## Matching a desired formation energy within a set of crystals of space group I-42m

This section shows how to search a set of 9 crystals of space group I-42m for a formation energy of -0.27 eV/atom, within 0.04 eV/atom. The formation energy of each candidate is calculated in turn with HSE06 in the unnamed code. The following table gives the volume per atom for every candidate. These values were obtained in earlier calculations.

```
candidate   volume per atom (Å³)
AlGaIn2Se4                26.215
Mn2GaAgTe4                31.821
LiAlCd2Se4                26.047
Mg2AlAgS4                 22.055
AlCd2AgSe4                26.869
ZnGa2SiAs4                22.302
Cu2HgPbTe4                31.187
CdAu2SnTe4                33.232
Ca2GaAgSe4                30.300
```

For crystals of space group I-42m, earlier results suggest a simple rule: where the volume per atom is larger, the formation energy is mostly higher as well. We let this rule guide the search.

We begin with ZnGa2SiAs4. Its formation energy comes out as -0.37 eV/atom.

The result falls short of the target. Following the rule of thumb, we move to a larger volume per atom and calculate LiAlCd2Se4, whose volume per atom is 26.047 Å³. The result is -1.00 eV/atom.

The result for LiAlCd2Se4 has moved away from the target, contrary to the rule of thumb. This shows that the volume per atom is not the only factor that matters. Since the value is too low, the next candidate should have a larger volume per atom. We take CdAu2SnTe4 (33.232 Å³) and find -0.25 eV/atom.

With this result we have found the crystal we were looking for, and no further candidates need to be examined.